We search for the biaxial strain in the (100) plane that brings the density of SrSnO3 (Imma) to 5.972 g/cm³. The tolerance is 0.020 g/cm³. All runs use SevenNet-l3i5 in SevenNet 0.13.0. The settings available for runs are -2, -1, 0, +1 and +2 %, and no others.

First run: at 0 %, the value is 6.127 g/cm³. So far the result is too high. Since stretching a crystal usually lowers its density, the next run uses +2 %. The result is 5.966 g/cm³. This is close enough to the target of 5.972 g/cm³. The search is complete. An interpolation between the runs puts exactly 5.972 g/cm³ at roughly +1.93 %.